Using GPAW with r2SCAN, I determine at which pressure the lattice parameter c of NbWMoSi6 (Imm2) is 9.683 Å, to within 0.006 Å. The set of settings I can compute is fixed to 0, 2, 4 and 8 GPa, and no other setting can be checked.

At 8 GPa, the first calculation yields 9.594 Å. The last run left the value too low. Given that pressure usually shortens the lattice parameters, the next setting should be 2 GPa. With it I get 9.686 Å.

With this the target is met, and I close the search after two runs. Interpolating between the runs, I would expect exactly 9.683 Å at about 2.20 GPa.